## Matching a wanted effective electron mass within crystals that contain tin

Question: which of 12 crystals that contain tin has an effective electron mass of 0.595 mₑ, within 0.030 mₑ? The effective electron mass is calculated one candidate at a time with PBE in VASP 6.6.1. From earlier calculations, the band gap of each candidate is known:

```
candidate,structure,band gap (eV)
Sr3SnSe,P3m1,0.301
ZrSi2SnO8,P1,3.319
BaSrTiSnO6,Pmm2,2.421
Ca2ZrSnO6,Pmm2,2.434
HfSnSO3,Cm,1.201
Sr2TiSnO6,Amm2,2.389
Rb2SnCl6,Fm-3m,2.537
CaHfSnPbO6,Pmm2,3.148
La2SnPbO6,I4/m,1.290
BaSrCaMgSn2O8,P3m1,2.049
AlGaSnO5,P2/m,2.050
CaSnSe2,R-3m,0.961
```

For crystals that contain tin, earlier results link band gap and effective electron mass: where the band gap is larger, the effective electron mass is mostly larger as well. This sets the order of the search.

Run 1, CaSnSe2: 0.203 mₑ.

Too low. AlGaSnO5, whose band gap is 2.050 eV, is larger in band gap and gives 0.284 mₑ.

To bring the value up, Rb2SnCl6 is chosen for its larger band gap (2.537 eV). Result: 0.581 mₑ.

This crystal is the one that was looked for, and the search ends.